The aim is to find the strain along [100] under uniaxial stress at which the minimum direct gap of ZnCd3Se4 (Pm) reaches 0.90 eV, within 0.01 eV. Calculations with MS2 in GPAW 26.7.0 are used to answer this. All crystals were first relaxed with r2SCAN, and the calculations were then performed on the relaxed structures. Runs can be performed at 0, +0.8, +1.6 and +2.4 %, and at no settings in between.

We start at +0.8 %, where the calculation yields 0.97 eV. The first value lies above the target, but with only one point the direction is unclear. A second run at 0 % gives 1.00 eV.

A linear estimate from the last two results places the target near +2.67 %, so the next run is at +2.4 %, the closest available setting. It yields 0.91 eV. Since this falls within the tolerance, the search is finished.